Tuning the uniaxial stress of Y3TaO7 (C222_1) by strain along [010] under uniaxial stress

At what strain along [010] under uniaxial stress is the uniaxial stress of Y3TaO7 (C222_1) equal to −2.739 GPa, within 0.400 GPa? CHGNet 0.3.0 calculations in the chgnet package give the answer. The available settings are -2, -1, +1 and +2 %, and no others can be run.

The search starts at −1 %, with a result of −1.823 GPa. The current value is too high. It is known that more stretching needs more tensile stress. This points to −2 %, and the run there gives −3.627 GPa. No available setting reaches −2.739 GPa within the tolerance. The results for −2 % and −1 %, which are neighbours, enclose it. Of these, −2 % is closer, giving −3.627 GPa. Drawing a straight line between them, the target is met near −1.5 %.